Picking a crystal from films with (10-10) faces by its electron affinity

Using HSE06@PBE in GPAW, we calculate the electron affinity of 12 films with (10-10) faces one by one until a value of 2.5 eV, within 0.1 eV, turns up. All structures used here come from a prior relaxation with LDA. The table below lists the band gap for each candidate, taken from earlier calculations.

| candidate | crystal structure | film | band gap (eV) |
|---|---|---|---|
| MgCd3O4(10-10) | – | 12 Å, Mg at the surface | 1.575 |
| Ga3As2P(10-10) | – | 10 Å, P at the surface | 1.946 |
| Cs2ZrF6(10-10) | P-3m1 | 16.1 Å | 8.492 |
| GaP(10-10) | wurtzite | 6.6 Å | 2.107 |
| AlP(10-10) | wurtzite | 13.3 Å | 2.490 |
| AlN(10-10) | wurtzite | 16.1 Å | 4.059 |
| SiGe3(10-10) | P6_3mc | 6.8 Å, H-capped | 1.736 |
| Al2GaInO6(10-10) | P-3m1 | 10.9 Å | 3.376 |
| GaAs(10-10) | wurtzite | 3.4 Å | 2.527 |
| CdTe(10-10) | wurtzite | 11.8 Å | 2.025 |
| K2BrCl(10-10) | R-3m | 5.1 Å | 4.981 |
| Ga3As2N(10-10) | – | 10 Å, N at the surface | 0.606 |

For films with (10-10) faces, earlier results show that the electron affinity is mostly smaller where the band gap is larger. We let this guide the search.

1. The first candidate is Cs2ZrF6(10-10), with an electron affinity of 0.5 eV.
2. The result is below the target, which points to a crystal with a smaller band gap. For K2BrCl(10-10), with a band gap of 4.981 eV, the value obtained is 1.3 eV.
3. Because the result is too low, GaAs(10-10) is calculated next. Its band gap of 2.527 eV is smaller, and it yields 3.1 eV.
4. Following a straight line through the last two points, we look for a band gap near 3.345 eV. That leads to Al2GaInO6(10-10) (3.376 eV), with a result of 3.7 eV.
5. Al2GaInO6(10-10) does not follow the rule of thumb: its result lies further from the target. Other things besides the band gap matter, and the search continues. We need to come down, so we try AlN(10-10), whose band gap of 4.059 eV is larger. The calculation gives 2.5 eV.

The result is close enough to 2.5 eV, so we have found the crystal we were after.